The task is to find the share of Al replaced by Ga that gives Al2TeSe (R3m) a volume per atom of 27.20 Å³, to within 0.02 Å³. The volume per atom is calculated with PET-OMat-S+D3(BJ) in UPET 0.3.1. Calculations can be run only at the settings 0, 12.5, 50, 75 and 100 %.

We begin at 0 %. The result is 27.37 Å³.

The opening run sat at one end of the range of settings. Its value is too high. This leaves only the settings on one side. The search continues with 50 %, which yields 27.19 Å³.

With this result the target is met within the tolerance. In total the search took two runs.